# Picking one of the crystals that contain indium by its band gap

Our goal is a crystal with a band gap of 0.340 eV, within 0.060 eV, among 16 crystals that contain indium. With r2SCAN in GPAW 26.7.0, we calculate one candidate at a time until we find one. All calculations start from structures that were relaxed with PBE+D3(BJ) in a previous step. To guide the choice, the table below lists the mean atomic mass of each candidate, which is already known.

| candidate | structure | mean atomic mass (u) |
|---|---|---|
| Ga3InTe4 | P3m1 | 104.3 |
| Zn3In2Te6 | P3m1 | 108.3 |
| GaIn3Se4 | P3m1 | 91.3 |
| Ga4In4Se7S | P3m1 | 82.7 |
| GaInS2 | P6_3mc | 62.2 |
| GaInSe2 | P-6m2 | 85.6 |
| VInTe4 | P2/m | 112.7 |
| LiInNCl | R3m | 42.8 |
| LiInBr4 | Cmmm | 73.6 |
| In2Se3 | R-3m | 93.3 |
| InSbTeSe2 | R3m | 104.4 |
| In4SeS3 | P3m1 | 79.3 |
| In2Se3 | Imm2 | 93.3 |
| InTe | C2/m | 121.2 |
| ScIn2AsP2 | P-6m2 | 68.6 |
| InAuSeS | P3m1 | 105.7 |

For crystals that contain indium, earlier results suggest that a higher mean atomic mass mostly goes with a smaller band gap. This trend helps us decide which candidate to try next.

As a first candidate we take In2Se3 (Imm2), which gives 0.567 eV.

Because the value is above the target, we look for a higher mean atomic mass and take Ga3InTe4 (104.3 u). Its result is 0.296 eV.

With this result the search is over, because this crystal is the one being sought.